Our aim is a strain normal to the plane of -0.8 % for Pb6Te2SeS3 (C2/m), within 0.1 %. The setting to vary is the biaxial strain in the (100) plane, and each run is a PET-OMAD-S calculation in UPET 0.3.1. Runs can be done at -1, -0.5, +0.5 and +1 %, but not at any setting in between or beyond.

The search begins at +0.5 %, with a result of -0.4 %.

So far the value is too high. Since a crystal that is stretched in a plane usually gets thinner across it, the next setting to try is +1 %, which gives -0.8 %. That is close enough to the target of -0.8 %, so the search ends after two runs.